**Finding a target electron affinity among films with (11-20) faces**

We look for a crystal with an electron affinity of 4.397 eV, allowing 0.070 eV, among 10 films with (11-20) faces. One candidate at a time is calculated with PBE in GPAW 26.7.0. Before these calculations, the structures had been relaxed with another method, PBEsol.

The following table collects the band gap of the candidates from earlier calculations.

```
candidate	crystal structure	film	band gap (eV)
SrZn2SbAs(11-20)	P3m1	4.3 Å	1.471
Mg3P2(11-20)	P-3m1	8.3 Å	0.954
Hg2TeSe(11-20)	R3m	9.0 Å	0.635
HgSe(11-20)	wurtzite	10.9 Å	0.593
B2SbAs(11-20)	R3m	7.1 Å	0.322
GaIn2As3(11-20)	P3m1	8.4 Å	0.994
Zn5Cd3Hg2O10(11-20)	–	8 Å, Hg at the surface	1.095
AlIn2As3(11-20)	P3m1	6.3 Å	0.440
Zn2PI(11-20)	R3m	4.0 Å	2.669
HfSiC2(11-20)	R3m	8.2 Å	0.740
```

To choose among the candidates, we use what earlier results for films with (11-20) faces show: a larger band gap mostly comes with a smaller electron affinity.

The first calculation, for GaIn2As3(11-20), gives an electron affinity of 3.932 eV. Since the result lies below the target, we turn to a crystal with a smaller band gap. This is HgSe(11-20), at 0.593 eV, and it gives 4.741 eV. A linear estimate through the last two results gives a band gap of about 0.764 eV. Next is HfSiC2(11-20), with 0.740 eV, the closest among the remaining candidates. The result is 3.044 eV. A straight line through the last two results puts the target at a band gap of about 0.623 eV. Of the candidates left, Hg2TeSe(11-20) comes nearest (0.635 eV), and it gives 4.418 eV. With this result the search is complete, and this is the crystal that was looked for.